At what strain along [111] under uniaxial stress does the density of TiNiGe (half-Heusler) reach 6.704 g/cm³, within 0.004 g/cm³? We answer this with HSE06 calculations in VASP. Only 0, +0.8, +1.6 and +2.4 % can be used as settings for the runs.

We started at +0.8 %, which gives 6.734 g/cm³.

Because stretching a crystal usually lowers its density, a result that is too high calls for a move towards +1.6 %. That run gives 6.705 g/cm³. That falls within the tolerance, which ends the search after two runs.